At which pressure does the minimum direct gap of Li2HfPbSe4 (Pmm2) reach 1.220 eV, give or take 0.010 eV? Calculations with G0W0@PBE in VASP 6.6.1 can answer that. The atomic positions and cell shapes come from an earlier relaxation with PBEsol. Runs are possible at 0, 1, 2 and 3 GPa, and at no other settings.

At 0 GPa, the first calculation comes out at 1.304 eV.

The opening run sat at one end of the range of settings, and its value was too high. With only one direction left to explore, we move to 1 GPa, which produces 1.224 eV.

That is close enough, and the search ends.